Search for Co (hcp): at what biaxial strain in the (0001) plane is the in-plane stress equal to 4.09 GPa, within 0.90 GPa? Each run is a PBEsol calculation in VASP. Runs are available only at -1.6, -0.8, +0.8 and +1.6 %.

Run 1 at −0.8 % gives −4.61 GPa. So far the value is too low. The search moves to +0.8 % because more stretching needs more tensile stress. Result: 4.19 GPa.

Result: +0.8 %, with 4.19 GPa. This meets the target. For exactly 4.09 GPa, interpolation between runs gives about +0.782 %.